The aim was to find the share of As replaced by P for which the lattice parameter c of Hg2GeSnAs4 (I-4) equals 11.4251 Å to within 0.0040 Å. To this end, MACE-MPA-0+D3(BJ) calculations were run with MACE 0.3.16. Only the settings 0, 25, 50, 75 and 100 % can be used for the runs.

The first run, at 75 %, gave 11.3282 Å.

The first value lies below the target. To establish which way to proceed, a second run was carried out at 100 %. The result was 11.2809 Å.

The last two results, joined by a straight line, place the target at about 24 %. At 25 %, the nearest setting available, 11.4276 Å was obtained.

The tolerance is met, and the search is concluded with three runs in total.

The runs are summarized below in chronological order.

| share replaced (%) | c (Å) |
|---|---|
| 75 | 11.3282 |
| 100 | 11.2809 |
| 25 | 11.4276 |